GaSe (single layer): finding the right strain along the line at right angles to a shortest lattice vector under uniaxial stress for a target ionisation energy

What strain along the line at right angles to a shortest lattice vector under uniaxial stress puts the ionisation energy of GaSe (single layer) at 5.789 eV? Within 0.005 eV is good enough. We try settings one by one with PBE in GPAW 26.7.0. The choices are -3, -1.5, 0, +1.5 and +3 %. Those are the only settings we can run.

Start with 0 %. It comes out at 5.843 eV. We're above the target. Which way to move? One run can't say. So we try -3 %, and get 5.887 eV. The straight line through the last two results reaches the target near +3.7 %. So next is +3 %, the closest we have. That gives 5.788 eV. Close enough to 5.789 eV. We can stop.